Which of 13 crystals that contain palladium reaches a maximum atomic spin moment of 3.252 μB, within 0.100 μB? To answer this, I computed the maximum atomic spin moment of one candidate at a time with PW91 in SIESTA 5.4.2.

Earlier calculations provide the volume per atom for each of the candidates. These values are collected in the table below.

```
candidate           volume per atom (Å³)
FePd (CsCl type)                  14.220
Fe2Co2NiPd3 (P2/m)                13.051
NiPd (R-3m)                       13.280
MnCoPdPt5 (Pmm2)                  14.865
FePd (R-3m)                       13.902
MnPd3 (Cu3Au type)                15.139
FePd3 (Cu3Au type)                14.731
Ni3Pd (Cmmm)                      12.023
MnPd (R-3m)                       15.330
MnCoNi5Pd (Pmm2)                  11.744
CoPd (R-3m)                       13.365
MnNiPdPt (Pmmm)                   13.983
MnCoCu5Pd (Pmm2)                  12.482
```

For crystals that contain palladium, previous results indicate that the maximum atomic spin moment is mostly larger when the volume per atom is larger. This guided my selection. I started the search with NiPd, whose maximum atomic spin moment came out as 0.836 μB. The result lies below the target, which calls for a larger volume per atom. I took MnPd, at 15.330 Å³, and its calculation gave 4.028 μB. A straight line through the last two results puts the target at a volume per atom of about 14.832 Å³. Of the remaining candidates, MnCoPdPt5 comes closest, at 14.865 Å³, and it gave 3.843 μB. Drawing a straight line through the two most recent points, I expect the target at a volume per atom of roughly 13.380 Å³. I therefore calculated CoPd, whose volume per atom of 13.365 Å³ is the closest left, and obtained 1.923 μB. A linear estimate from the last two results places the target near a volume per atom of 14.403 Å³. The nearest remaining candidate is FePd (CsCl type), with 14.220 Å³, which gave 3.216 μB. This crystal is therefore the one I was looking for.